A target shear modulus among crystals of space group R3m

This workflow searches 12 crystals of space group R3m for one whose shear modulus equals 54.08 GPa to within 4.00 GPa, calculating candidates one after another with PET-MAD-S 1.6 in UPET 0.3.1. The table below lists the mean nearest-neighbour distance of each candidate, as known from earlier calculations.

```
candidate,mean nearest-neighbour distance (Å)
Zr3HfCN3,2.277
Ge4Te3SeS4,2.551
InSiP,2.420
HfZnP2,2.426
CdCu4S5,2.275
Si12GeSn,2.372
Mg2Cd2HgTe5,2.815
Al5Ga2As5P2,2.421
GaInBiSb,2.771
Si12Ge3Sn,2.381
Cs2SnBr3Cl3,2.808
ZrMoCN,2.210
```

The choice is guided by earlier results for crystals of space group R3m, where the shear modulus is mostly lower when the mean nearest-neighbour distance is larger. The search starts with Mg2Cd2HgTe5, and the calculation gives 10.05 GPa. The result falls short of the target, so the search moves to Ge4Te3SeS4, whose mean nearest-neighbour distance of 2.551 Å is smaller. It gives 12.28 GPa. This is too low, so the next candidate should have a smaller mean nearest-neighbour distance. The choice is Zr3HfCN3, whose mean nearest-neighbour distance is 2.277 Å, and it gives 142.63 GPa. A straight line through the last two results puts the target at a mean nearest-neighbour distance of about 2.463 Å. Of the remaining candidates, HfZnP2 comes closest with 2.426 Å, and it gives 17.90 GPa. Drawing a straight line through the two most recent results places the target near a mean nearest-neighbour distance of 2.383 Å. The nearest remaining crystal is Si12Ge3Sn, at 2.381 Å, which yields 48.59 GPa. Following a straight line through the previous two results, the target should lie at a mean nearest-neighbour distance near 2.373 Å. Of the crystals not yet calculated, Si12GeSn (2.372 Å) is closest, giving 49.53 GPa. The search finishes without success after six runs. The computed values, read together with the selection rule, narrow the expected mean nearest-neighbour distance to the range from 2.277 Å to 2.372 Å, and no candidate that has not yet been run lies within it. The closest of the completed calculations was for Si12GeSn, which gave 49.53 GPa.